From 8 crystals of the CdI2 type, a crystal with an elastic constant C11 of 80.3 GPa, within 3.0 GPa, was sought. Each candidate was calculated individually with r2SCAN+D3(BJ) in GPAW 26.7.0.

The table below gives the volume per atom for each candidate, as obtained in previous calculations.

| candidate | volume per atom (Å³) |
|---|---|
| TiSe2 | 21.68 |
| PtSe2 | 20.77 |
| SnSe2 | 26.27 |
| HfSe2 | 25.03 |
| TiTe2 | 26.77 |
| TiS2 | 18.97 |
| ZrTe2 | 30.49 |
| ZrS2 | 22.60 |

Among crystals of the CdI2 type, earlier results showed that the elastic constant C11 was mostly lower where the volume per atom was larger, and candidates were chosen accordingly.

Starting with ZrS2, we obtained 144.8 GPa. As the last result was too high, the search moved to a larger volume per atom and took ZrTe2 (30.49 Å³), giving 76.2 GPa. Since the value fell short of the target, the next candidate had a smaller volume per atom. This was SnSe2 (26.27 Å³), which gave 112.2 GPa. The result was too high, so a crystal with a larger volume per atom was chosen next: TiTe2, with a volume per atom of 26.77 Å³. It gave 85.6 GPa. No further candidate was calculated. Taken together, the results and the search rule indicated volume per atom between 26.77 Å³ and 30.49 Å³ for the wanted crystal, yet no untried candidate had a value there. Of all the results, that of ZrTe2 came closest, with 76.2 GPa.